## On the dependence of the minimum direct gap of WMoO6 (single layer) on strain along a shortest lattice vector under uniaxial stress

Calculations with revTPSS, run in VASP 6.6.1, are used to locate the strain along a shortest lattice vector under uniaxial stress at which the minimum direct gap of WMoO6 (single layer) comes to 2.163 eV, with a tolerance of 0.008 eV. The crystal structures had been relaxed beforehand with PBE. Calculations are available at 0, +0.5, +1 and +1.5 % and at no other settings.

The first run, at 0 %, gives 2.330 eV.
The first run was placed at one end of the range of settings, and its result came out too high. Only settings on one side are left to try, so the search moves to +1 %, which gives 2.218 eV.
According to a straight line through the two most recent results, the target lies at about +1.49 %. Since the nearest setting available is +1.5 %, the next run is made there and gives 2.164 eV.
The target of 2.163 eV is thereby met within the tolerance, after three runs in all.